Finding the right biaxial strain in the (0001) plane for the band gap of Si7SnC8 (R3m)

For Si7SnC8 (R3m), we want a band gap of 0.77 eV (within 0.02 eV) and ask which biaxial strain in the (0001) plane gives it. Calculations with PBE in Quantum ESPRESSO 7.5 were used to find out. The runs were limited to 0, +1, +2 and +3 %, so no other settings were available to us.

The run at 0 % comes out at 0.64 eV. The value from the first run, at the extreme setting, was too low. With only one direction left to go, we moved on to +2 %. This run gave 0.89 eV. Drawing a straight line through the last two results puts the target near +1.0 %, so we ran the closest available setting, +1 %, and got 0.77 eV. This meets the target: at +1 %, the value is 0.77 eV, which is close enough to 0.77 eV. We needed three runs in total.